What pressure gives ZnSnO2 (P4mm) a lattice parameter c of 4.20 Å, within 0.01 Å? PBE+D3(BJ) calculations in SIESTA provide the answer. The choice is limited to 0, 0.5, 1, 1.5 and 2 GPa, since runs are possible only there.

The first result, at 0 GPa, is 4.26 Å. So far the result is too high, and pressure usually shortens the lattice parameters. The search therefore continues with 0.5 GPa, giving 4.20 Å. This meets the target of 4.20 Å within the tolerance after two runs.